We now use GPAW and PBEsol to find out at what thickness of a film with (010) faces the density of states near the Fermi level of NbMo (Cmmm) comes to 0.77 states/eV per atom, allowing a tolerance of 0.01 states/eV per atom. Only the following settings are available for the runs: 4.5, 9.1, 13.6 and 18.2 Å.

We begin at 9.1 Å, which gives 0.90 states/eV per atom. That is too high, and a single run cannot tell us which way to go, so we make a second run at 18.2 Å. It gives 0.75 states/eV per atom. The results at 9.1 Å and 18.2 Å lie on either side of the target, so we choose 13.6 Å, between them, and get 0.78 states/eV per atom. The result is close enough to the target value of 0.77 states/eV per atom, so no further runs are needed.